I searched for the strain along [100] under uniaxial stress at which the calculated volume per atom of Sn4PbSe5 (I4/mmm) equals 28.38 Å³ within 0.02 Å³. All runs used PBE in VASP 6.6.1. I could run the calculations only at the following settings: -2.4, -1.2, 0, +1.2 and +2.4 %.

At +2.4 %, the first calculation yielded 28.47 Å³. The last result was too high, and because stretching a crystal usually gives it more volume, the following run used +1.2 %. It returned 28.37 Å³.

Since this value lies within the tolerance, no further runs were needed, and the search took two runs in total. Interpolating between the runs, exactly 28.38 Å³ would be reached at about +1.32 %.